At which biaxial strain in the (100) plane does the volume per atom of HfTi3VN5 (Cm) reach 10.058 Å³, within 0.020 Å³? We answer this with PBE calculations in VASP. The calculations are limited to a fixed set of settings, namely -1, 0, +1 and +2 %.

We start at +2 %, which gives 10.195 Å³. It is well established that stretching a crystal usually gives it more volume. With the current value too high, the sensible next choice is 0 %, and it yields 9.926 Å³. From a linear estimate based on the last two runs, the target lies at about +1.0 %. Running at +1 %, the nearest available setting, yields 10.058 Å³. That is within the tolerance, so the search stops here.